**Setting the density of Al7Co (P2/m) by variation of biaxial strain in the (001) plane**

The question addressed was at what biaxial strain in the (001) plane the density of Al7Co (P2/m) would be 3.414 g/cm³, with a tolerance of 0.008 g/cm³. It was answered by a series of PBEsol calculations in VASP. No settings other than -1.5, 0, +1.5 and +3 % could be used for the runs.

At 0 %, the initial calculation yielded 3.470 g/cm³. The current value was too high, and because stretching a crystal usually lowers its density, the search turned to the side this implied. At +1.5 % the result was 3.418 g/cm³. The value was within the tolerance, so the search concluded after two runs.